Which of 8 crystals of space group P6_3/mmc has a minimum direct gap of 7.097 eV, within 0.200 eV? The minimum direct gap is calculated with G0W0@PBEsol in VASP, one candidate at a time. All crystal structures had first been relaxed with r2SCAN, and the calculations start from these. Below, each candidate is listed with its mean atomic mass, which is known beforehand.

```
candidate  mean atomic mass (u)
Li3P                      12.95
Si                        28.09
Li3Sb                     35.65
NaS                       27.52
YAlO3                     32.78
K3Sb                      59.76
AlBiO3                    56.79
C                         12.01
```

Earlier results for crystals of space group P6_3/mmc show that those with a higher mean atomic mass mostly have a smaller minimum direct gap. This guides the choice.

1. For the first candidate, Si, the calculation gives 1.851 eV.
2. Since the value is too low, we choose C, whose mean atomic mass is lower, at 12.01 u. Its result is 7.003 eV.

This is the crystal we were looking for, so the search ends here.